## Search over biaxial strain in the (0001) plane for a target in-plane stress of Ge2Sb2Te5 (P-3m1)

The target was an in-plane stress of -0.758 GPa, within 0.080 GPa, for Ge2Sb2Te5 (P-3m1), to be reached by choosing the biaxial strain in the (0001) plane. The calculations were done with rev-vdW-DF2 in VASP. The calculations could be set up only at the following settings: -1, -0.5, +0.5 and +1 %.

The first calculation was done at +1 % and gave 0.740 GPa.
The value so far was too high. Since more stretching needs more tensile stress, the next run used +0.5 %, which gave 0.383 GPa.
A linear estimate from the last two runs put the target at about -1.10 %, so the next run was at -1 %, the closest setting available. It gave -0.805 GPa.
That value was close enough to -0.758 GPa, and the search stopped there, having taken three runs.